At which biaxial strain in the (10-10) plane does SiC (wurtzite) attain a density of 3.225 g/cm³ within 0.009 g/cm³? I address this question with PBE+D3 in VASP. I could only run calculations at -0.8, 0, +0.8 and +1.6 %, so the answer is restricted to these settings.

I start at 0 % and obtain 3.200 g/cm³. At this point my result was too low. It is known that stretching a crystal usually lowers its density, so the next setting I chose was -0.8 %, and it yielded 3.244 g/cm³. I end this search without a suitable setting. The target of 3.225 g/cm³ falls between the results of the neighbouring settings -0.8 % and 0 %, and both lie outside the tolerance. The better of them is -0.8 %, giving 3.244 g/cm³. A straight-line estimate between them puts the target near -0.45 %.